### Finding the pressure that gives ZnPbTe2 (I4/mcm) the wanted volume per atom

Using PBEsol in GPAW, I search for the pressure at which the volume per atom of ZnPbTe2 (I4/mcm) equals 26.5 Å³, within 0.1 Å³. The settings at which I am able to carry out runs are 0, 1, 2, 3 and 4 GPa.

At 0 GPa the calculation gives 27.0 Å³.

My result is too high at this point. Since pressure lowers the volume per atom, the next setting should be 2 GPa. It gives 26.0 Å³.

From the last two runs, a straight line suggests about 1.0 GPa. I take 1 GPa, the nearest available setting, which gives 26.5 Å³.

This result lies within the tolerance of the target value, so no further run is needed.